**Screening of films that contain tellurium for a target ionisation energy**

The task is to find, among 14 films that contain tellurium, one with an ionisation energy of 5.525 eV within 0.080 eV. Candidates are calculated one by one with WC in SIESTA. Each candidate's mean nearest-neighbour distance, as found in earlier calculations, appears in the table below.

```
candidate        crystal structure                     film  mean nearest-neighbour distance (Å)
BaPbTe2(110)                     –  10 Å, Pb at the surface                                 3.22
PbTe(001)                rock salt                    9.7 Å                                 3.16
AgInTe2(11-20)                 R3m                    7.0 Å                                 2.75
BaSrTe2(110)                     –  10 Å, Sr at the surface                                 3.27
BaTe(110)                        –  10 Å, Ba at the surface                                 3.35
BaCdTe2(110)                     –  10 Å, Cd at the surface                                 3.08
ZnCdTeSe(11-20)                R3m                    8.8 Å                                 2.53
GeSnTe2(110)                P4/mmm                   12.2 Å                                 2.89
Cu2SnTe3(010)                 Imm2                    6.4 Å                                 2.57
ZnSnTeC(11-20)                 R3m                    7.6 Å                                 2.20
SrTe(110)                rock salt                   11.9 Å                                 3.24
Zn2TeS(11-20)                  R3m                    4.0 Å                                 2.36
CdSn2Te3(10-10)              P-3m1                    3.9 Å                                 2.86
Cd3TeSe2(10-10)                  –  11 Å, Te at the surface                                 2.65
```

Among films that contain tellurium, a larger mean nearest-neighbour distance has mostly gone with a lower ionisation energy in earlier results, and the search uses this as a guide.

The calculation for PbTe(001) comes first and yields 4.633 eV.

The result is too low. A crystal with a smaller mean nearest-neighbour distance follows, Cd3TeSe2(10-10) at 2.65 Å, and gives 5.005 eV.

This is too low, so the next candidate has a smaller mean nearest-neighbour distance: Zn2TeS(11-20), at 2.36 Å. It gives 5.819 eV.

A linear estimate from the last two results points to a mean nearest-neighbour distance of about 2.46 Å. The closest remaining candidate is ZnCdTeSe(11-20), at 2.53 Å, which gives 5.491 eV.

Its result meets the target of 5.525 eV within the tolerance, and the search among the crystals ends.